## Finding the strain along [010] under uniaxial stress that gives FeNiPdPt (Pmmm) its wanted Fermi velocity

This search asks at which strain along [010] under uniaxial stress FeNiPdPt (Pmmm) reaches a Fermi velocity of 3.20 ×10⁵ m/s, within 0.01 ×10⁵ m/s. FLEUR with WC supplies the values. We use crystal structures that PBEsol relaxed beforehand. The available runs use -1, 0, +1 and +2 %, and nothing lies in between.

Starting at 0 %, we find 3.18 ×10⁵ m/s. We need a second point, because the value is too low and one run does not show the way. At +2 % we get 3.11 ×10⁵ m/s. A straight line through the last two runs reaches the target at about -0.6 %. The nearest available setting is -1 %, and it gives 3.20 ×10⁵ m/s. The search ends here, since the result matches 3.20 ×10⁵ m/s within the tolerance.